# Search over biaxial strain in its plane for a set mean nearest-neighbour distance in TaMoS4 (single layer)

For TaMoS4 (single layer), at which biaxial strain in its plane does the mean nearest-neighbour distance come to 2.4161 Å within 0.0010 Å? This is settled by PBEsol calculations in VASP. Runs can only be done at -1.6, -0.8, 0, +0.8 and +1.6 %. Nothing in between is available.

First run at 0 %: 2.4137 Å. +0.8 % was chosen next because stretching a crystal usually moves its atoms apart and the last value was too low. It comes out at 2.4188 Å. No setting hits the target. 0 % and +0.8 % are neighbours and 2.4161 Å lies between their results, but neither is within the tolerance. Closest is 0 % at 2.4137 Å. A straight line between the two reaches 2.4161 Å at about +0.38 %.